Calculations with HISS+SOC in the unnamed plane-wave code were made, one candidate at a time, to find which of 12 crystals that contain oxygen had a density of 5.96 g/cm³ within 0.20 g/cm³.

The mean atomic mass of each candidate was already known and is listed below.

```
candidate	mean atomic mass (u)
CoPdO2 (R-3m)	49.34
SiSn3O8 (Cmmm)	42.68
SrO (rock salt)	51.81
MgTa2O6 (C2/m)	53.58
MgBi2O6 (C2/m)	59.81
PdIrO2 (R-3m)	82.66
GeSn3O8 (Cmmm)	46.40
PdRhO2 (R-3m)	60.33
IrO2 (rutile)	74.74
BeO (rock salt)	12.51
WO3 (ReO3 type)	57.96
Ca2ZnWO6 (I4/m)	42.54
```

For crystals that contain oxygen, a higher mean atomic mass had mostly gone with a higher density in earlier results, and this was used to decide which candidate to try.

MgBi2O6 came first and gave a density of 7.51 g/cm³. The value was above the target. A lower mean atomic mass was needed, and CoPdO2, at 49.34 u, gave 8.14 g/cm³. With CoPdO2, the result moved away from the target despite its mean atomic mass. The rule of thumb did not hold here, and the search went on. Being too high, the result pointed to a lower mean atomic mass. Ca2ZnWO6 (42.54 u) was calculated next and gave 6.08 g/cm³. Its result matched 5.96 g/cm³ within the tolerance, which made it the crystal looked for.